# Search over biaxial strain in the (0001) plane for a wanted maximum zone-centre phonon frequency without LO shift of LuYAl2O6 (P-3m1)

The aim of this search is to find the biaxial strain in the (0001) plane at which the maximum zone-centre phonon frequency without LO shift of LuYAl2O6 (P-3m1) reaches 789.4 cm⁻¹, within 2.0 cm⁻¹. Each setting is checked by a calculation with MACE-MPA-0 in MACE 0.3.16. The available settings are -3.6, -2.4, -1.2 and 0 %, and runs at any other setting are not possible.

The first run, at 0 %, gives 823.5 cm⁻¹. With the starting setting at the edge of what is available and its result above the target, the search can only proceed in one direction. It moves to -1.2 %, where the calculation returns 806.4 cm⁻¹.

A straight line through the last two runs reaches the target at about -2.4 %. The nearest available setting is -2.4 %, which gives 790.1 cm⁻¹. This result lies within the tolerance around the target of 789.4 cm⁻¹, so the search stops here after three runs.